We want the volume per atom of Pd2SiGe (Pmn2_1) to be 16.19 Å³, within 0.01 Å³. The question is which share of Pd replaced by Pt gives this. Calculations with PBE in CP2K answer it. A calculation is possible at 0, 25, 50, 75 and 100 %, but at no other setting.

Start with 25 %. The calculation returns 16.05 Å³. Too low. With one point we cannot tell which way to move. So we try 0 %. The result is 16.00 Å³.

The last two runs define a straight line. On it, the target lies at roughly 95 %. The closest setting we can use is 100 %, which gives 16.19 Å³. The result lies within the tolerance. We are done after three runs.

We now collect the runs in one table. They appear in the order in which they were made.

| share replaced (%) | volume per atom (Å³) |
|---|---|
| 25 | 16.05 |
| 0 | 16.00 |
| 100 | 16.19 |